Finding the share of Sc replaced by Al that gives YSc5N6 (P2/m) a wanted band gap

At what share of Sc replaced by Al does YSc5N6 (P2/m) have a band gap of 1.32 eV, to within 0.10 eV? I find out with calculations in FLEUR MaX-R8.1, using PW91. Before these calculations I relaxed the crystal structures with a different method, PBEsol. For this question I am restricted to runs at 0, 20, 60, 80 and 100 %.

The run at 100 % comes first and gives 1.97 eV. The first run used a setting at one end of the available range, and its result was too high. Only the settings on one side of it are left, so I run 60 % next. It gives 0.77 eV. A straight line through the last two runs reaches the target at about 78 %. The nearest setting available is 80 %, which gives 1.33 eV. This result lies close enough to 1.32 eV, and the search ends after three runs.

For reference, here are all the runs described so far, in the order they were made.

```json
[
  {"share replaced (%)": 100, "band gap (eV)": 1.97},
  {"share replaced (%)": 60, "band gap (eV)": 0.77},
  {"share replaced (%)": 80, "band gap (eV)": 1.33}
]
```